For AlBP2 (R3m), the isotopically pure lattice thermal conductivity at 300 K should reach 51 W/(m K), give or take 1 W/(m K). The setting varied is the strain along [11-20] under uniaxial stress, and each run uses PET-OMat-S in UPET 0.3.1. Runs are available only at the following settings: -1, 0, +1 and +2 %.

The first run, at 0 %, gives 60 W/(m K). That is too high. One run does not show which way to go, so a second run follows at -1 %. It gives 62 W/(m K). That moved away from the target. The next run therefore goes to the other side, to +1 %, and gives 55 W/(m K). From a straight line through the two latest results, the target should be reached at roughly +2.1 %. At +2 %, the nearest setting available, the result is 51 W/(m K). That falls within the tolerance, which completes the search in four runs.

All runs from this section are collected below, in the order in which they were made.

```
strain (%)  lattice thermal conductivity at 300 K, single isotopes (W/(m K))
0                                                                         60
-1                                                                        62
1                                                                         55
2                                                                         51
```